Searching films that contain selenium for a given ionisation energy

Among 12 films that contain selenium, we seek an ionisation energy of 5.09 eV, allowing a deviation of 0.04 eV. Calculations with LDA in GPAW 26.7.0 proceed one candidate at a time. For each candidate, the mean nearest-neighbour distance is already known from previous calculations. The table collects these values.

```
candidate        crystal structure                    film  mean nearest-neighbour distance (Å)
PdPtSe2S2(010)              P2_1/c                   5.6 Å                               2.2632
LiBSe2(11-20)                 P3m1                   3.5 Å                               2.0418
K2Se3(110)                  Cmc2_1                  12.0 Å                               2.7094
Zn2SeS(11-20)                 P3m1                   5.8 Å                               2.2837
Fe3Se2S4(001)                    –  8 Å, Se at the surface                               2.1510
Cd3Te2Se(11-20)               P3m1                   6.7 Å                               2.6437
Li2Bi2Se3S(100)               Imm2                  11.2 Å                               2.6302
TlBiTeSe(11-20)                R3m                   8.7 Å                               2.8316
Pb2TeSe(11-20)                R-3m                   8.8 Å                               2.8737
Hg2TeSe(11-20)                P3m1                   4.4 Å                               2.5799
NaAlSeS(11-20)                 R3m                  12.6 Å                               2.4567
MgSnSeS(11-20)                 R3m                   3.9 Å                               2.4801
```

The choice of the next candidate follows a trend seen in earlier results for films that contain selenium: a larger mean nearest-neighbour distance mostly comes with a lower ionisation energy.

For LiBSe2(11-20), our first candidate, the calculation yields 5.79 eV.

The value lies above the target. We therefore choose NaAlSeS(11-20), with a larger mean nearest-neighbour distance of 2.4567 Å, and obtain 5.07 eV.

With this crystal the search reaches its goal. It takes two runs in all.